Sifting through films with (11-20) faces for a given electron affinity

Calculations with PBEsol in GPAW 26.7.0 are made one candidate at a time, to find which of 9 films with (11-20) faces has an electron affinity of 3.951 eV, within 0.060 eV.

Earlier calculations already give the band gap of each candidate, as the table shows.

| candidate | crystal structure | film | band gap (eV) |
|---|---|---|---|
| ZnHgTeSe(11-20) | P3m1 | 8.6 Å | 1.1 |
| CdPbSe2(11-20) | R-3m | 8.3 Å | 1.0 |
| AlIn2SbAs2(11-20) | P3m1 | 8.7 Å | 1.0 |
| InAgS2(11-20) | P3m1 | 6.1 Å | 0.9 |
| ScTlSe2(11-20) | R-3m | 7.8 Å | 1.2 |
| MnZnSe2(11-20) | P3m1 | 8.1 Å | 0.5 |
| ZnTe(11-20) | wurtzite | 4.3 Å | 2.8 |
| ZnCd2Te2S(11-20) | P3m1 | 8.6 Å | 1.5 |
| BaNa2S2(11-20) | P-3m1 | 9.1 Å | 2.5 |

Guided by earlier results for films with (11-20) faces, the search relies on the finding that those with a larger band gap mostly show a smaller electron affinity.

To begin, ZnHgTeSe(11-20) is calculated. Its electron affinity is 4.295 eV. Too high, then. Next is ZnCd2Te2S(11-20), whose band gap of 1.5 eV is larger, and it yields 3.943 eV. This crystal fits, and the search ends here.